Which of 8 crystals of space group Pmma has a density of states near the Fermi level of 0.551 states/eV per atom, within 0.020 states/eV per atom? The density of states near the Fermi level is calculated with PBEsol in CP2K 2026.2, one candidate at a time.

For each candidate, the volume per atom is already known from previous calculations:

| candidate | volume per atom (Å³) |
|---|---|
| BaCuO2 | 16.044 |
| Ti2SiGe | 17.142 |
| PtMo | 14.904 |
| IrMo | 14.601 |
| PdGe | 17.754 |
| VPt | 13.810 |
| NiMo | 12.740 |
| MnCrTe2 | 22.078 |

Among crystals of space group Pmma, previous calculations indicate that a larger volume per atom usually goes with a lower density of states near the Fermi level. This trend informs which candidate to examine next.

Calculated first, NiMo has a density of states near the Fermi level of 0.897 states/eV per atom. Since the value is too high, the next candidate should have a larger volume per atom. Ti2SiGe, with 17.142 Å³, gives 0.543 states/eV per atom. The search is complete: Ti2SiGe gives 0.543 states/eV per atom, close enough to 0.551 states/eV per atom. In total, two runs were needed.